I wanted to know at which strain along [100] under uniaxial stress the volume per atom of Co3Ni2Si10 (C2/m) reaches 12.575 Å³, within 0.010 Å³. I answered this with calculations using PBEsol in VASP. Calculations are possible at -3, -2, -1 and 0 % only, and at no other setting.

The first run, at 0 %, gives 12.610 Å³. The current value is too high. From physics, stretching a crystal usually gives it more volume. The next setting is therefore -1 %, and there the value is 12.555 Å³. Neither -1 % nor 0 % gives a result within the tolerance, although 12.575 Å³ lies between the two, and no setting lies between them. I report -1 % as the closest, at 12.555 Å³. A straight line through both results meets 12.575 Å³ at about -0.6 %.